The shear strain between [001] and [110] at which the band gap of MgO (rock salt) equals 7.06 eV within 0.01 eV is sought. Calculations are carried out with TASK in VASP. Prior to these calculations, all structures were relaxed with HSE06. Runs are restricted to the settings 0, +1.8, +3.6 and +5.4 %.

A first calculation at 0 % yields 7.31 eV. The first run was made at the extreme setting of the range, and the value obtained there was too high. Only settings on one side remain, so +3.6 % is run next. It gives 7.15 eV. A straight line through the last two runs reaches the target at about +5.6 %. The nearest available setting, +5.4 %, is used next and gives 7.06 eV. This result is accepted as within the tolerance, and the search is concluded.